This section searches for the thickness of a hydrogen-capped film with (10-10) faces that gives SiGe3 (P6_3mc) a band gap of 1.01 eV, with a tolerance of 0.05 eV. All runs use PBE, as implemented in GPAW. The available settings are limited to 3.5, 7, 10.4 and 13.9 Å.

The search begins at 3.5 Å, with a result of 1.63 eV.

The value from the first run, at the end of the range, is too high. The search therefore continues on the one remaining side with 7 Å, which yields 1.03 eV.

This meets the target: 7 Å, with 1.03 eV.